### Screening films with (11-20) faces that contain sulfur for a target surface energy

We are looking for a crystal among 10 films with (11-20) faces that contain sulfur whose surface energy is 0.14 J/m², to within 0.02 J/m². Each candidate is calculated with PBEsol in GPAW 26.7.0, one after the other.

The table below lists the mean nearest-neighbour distance of each candidate, taken from earlier calculations.

```
candidate         crystal structure    film  mean nearest-neighbour distance (Å)
ZnCuTeS(11-20)                  R3m   5.7 Å                               2.3014
PbS(11-20)                NiAs type  12.2 Å                               2.7846
Al2CS(11-20)                   P3m1   8.6 Å                               2.0045
GaInS3(11-20)                   R3c   9.5 Å                               2.3406
CdS(11-20)                 wurtzite  10.3 Å                               2.4767
AlTlSeS(11-20)                  R3m   3.7 Å                               2.5346
Zn3BeSeS3(11-20)               P3m1   7.5 Å                               2.2084
Ba2Li2CS(11-20)               P-6m2   6.2 Å                               2.3476
Cs2GeCS(11-20)                P-6m2   5.3 Å                               2.7231
AlInS3(11-20)                   R3c  12.6 Å                               2.3863
```

We let earlier results guide the search. For films with (11-20) faces that contain sulfur, those with a larger mean nearest-neighbour distance have mostly shown a lower surface energy.

A first run for Zn3BeSeS3(11-20) yields 0.38 J/m².

Too high. We therefore moved to a larger mean nearest-neighbour distance and took Ba2Li2CS(11-20), with 2.3476 Å. It yields 0.59 J/m².

Against the rule of thumb, Ba2Li2CS(11-20) takes us further from the target. Clearly the mean nearest-neighbour distance is not the only factor. Since the value is too high, we picked AlTlSeS(11-20), which has a larger mean nearest-neighbour distance of 2.5346 Å. The result is 0.15 J/m².

This crystal meets the target within the tolerance, so no further candidates were needed after three runs.